Searching crystals with the wurtzite structure for a wanted Debye temperature

Among 8 crystals with the wurtzite structure, we look for one whose Debye temperature comes to 217 K, with a tolerance of 9 K. We compute the Debye temperature candidate by candidate, using SevenNet-l3i5+D3(BJ) in SevenNet.

The table below lists the mean nearest-neighbour distance for each candidate, taken from earlier calculations.

| candidate | mean nearest-neighbour distance (Å) |
|---|---|
| SiC | 1.88 |
| CdS | 2.54 |
| InAs | 2.64 |
| ZnO | 1.99 |
| CdSe | 2.65 |
| AlAs | 2.45 |
| GaAs | 2.45 |
| CdTe | 2.83 |

The choice follows a trend from earlier results. In crystals with the wurtzite structure, the Debye temperature is mostly lower when the mean nearest-neighbour distance is larger.

The search opens with AlAs, which gives 333 K. Since the last value is too high, the next candidate is InAs, with a larger mean nearest-neighbour distance of 2.64 Å. We obtain 212 K. The search stops here, after two runs, because this crystal meets the target closely enough.